# Selecting among films with (11-20) faces by ionisation energy

The search covers 11 films with (11-20) faces for an ionisation energy of 5.30 eV ± 0.10 eV. Each candidate is calculated separately with HSE06@PBE in GPAW 26.7.0. Crystal structures were relaxed beforehand with PBEsol. Earlier calculations provide the following band gaps for the candidates.

| candidate | crystal structure | film | band gap (eV) |
|---|---|---|---|
| Zn3HgS4(11-20) | P3m1 | 7.7 Å | 2.9 |
| AlBAsN(11-20) | R3m | 6.5 Å | 2.0 |
| AlSb(11-20) | wurtzite | 10.9 Å | 1.6 |
| AlInAsP(11-20) | R3m | 8.2 Å | 1.9 |
| GaAl3N4(11-20) | P3m1 | 6.3 Å | 3.8 |
| CdZnS2(11-20) | R3m | 5.9 Å | 3.1 |
| ZnHgSeS(11-20) | R3m | 8.1 Å | 2.1 |
| KLuF4(11-20) | R-3m | 5.8 Å | 8.8 |
| SiGe(11-20) | wurtzite | 7.8 Å, H-capped | 2.3 |
| InN(11-20) | – | 7 Å, In at the surface | 1.1 |
| Al2O3(11-20) | R3m | 7.6 Å | 5.0 |

The choice is guided by earlier results for films with (11-20) faces: where the band gap is larger, the ionisation energy is mostly higher as well.

First run: Al2O3(11-20), giving 8.04 eV.

AlSb(11-20) follows, chosen for its smaller band gap of 1.6 eV. Result: 5.28 eV.

The result lies within the tolerance, so the search stops at this crystal.